We want the biaxial strain in the (001) plane at which MgScS2I (I-4m2) has a volume per atom of 26.40 Å³, within 0.04 Å³. To find it, runs are made with PBEsol in Quantum ESPRESSO 7.5. A run may be requested at -1.5, -0.75, 0, +0.75 and +1.5 %, but not at any other setting.

The search starts at 0 %. The result there is 26.20 Å³. The value so far is too low. Since stretching a crystal usually gives it more volume, the next setting to try is +0.75 %, which gives 26.38 Å³. The value lies inside the tolerance, so the search finishes with two runs.